The task is to find the shear strain between [010] and [100] at which B4PN3 (Cm) has a band gap of 3.450 eV, allowing a deviation of 0.007 eV. To do so, we perform calculations with GFN1-xTB in tblite. The available settings are limited to 0, +1.2, +2.4 and +3.6 %, and the answer must be sought among these.

We begin at 0 % and obtain 3.463 eV. Since the first run sat at the edge of the available settings and its value was too high, the remaining settings all lie on one side. Of these, +2.4 % is tried next and gives 3.402 eV.

The target lies between the results at 0 % and +2.4 %, so we next try +1.2 %, which lies between them. It gives 3.446 eV. This lies within the tolerance, and we stop the search at this point. Interpolation between the runs places the exact value of 3.450 eV at about +0.92 %.